For Ti2Co2SiGe (P-6) we search for the strain along [0001] under uniaxial stress that gives a density of 6.532 g/cm³ within 0.004 g/cm³. Each run is a PET-OMat-S calculation in UPET 0.3.1. Calculations can be done at -1.5, 0, +1.5 and +3 %, and at no other setting.

Our first setting is 0 %. It gives 6.507 g/cm³. Our last value was too low, and since stretching a crystal usually lowers its density, we know where to look next. The run at −1.5 % gives 6.532 g/cm³. That is within the tolerance, so the search ends here.